Tuning the volume per atom of Ba2NF (P-3m1) by biaxial strain in the (0001) plane

The question addressed here is what biaxial strain in the (0001) plane gives Ba2NF (P-3m1) a volume per atom of 24.8 Å³, allowing a deviation of 0.1 Å³. It is answered by calculations with PBE in Quantum ESPRESSO. Calculations are available only at 0, +1.5, +3 and +4.5 %.

The search begins at 0 %, where the result is 23.1 Å³. The result up to this point is too low. Given that stretching a crystal usually gives it more volume, the setting +3 % is taken next, and it gives 24.3 Å³.

Fitting a straight line to the two most recent points suggests about +4.3 %. The closest setting that can be used is +4.5 %, where the result is 24.9 Å³. As this lies within the tolerance around the target value, 24.8 Å³, the search stops here after three runs.

The complete set of runs, in the order in which they were made, is given in the following table.

| strain (%) | volume per atom (Å³) |
|---|---|
| 0 | 23.1 |
| 3 | 24.3 |
| 4.5 | 24.9 |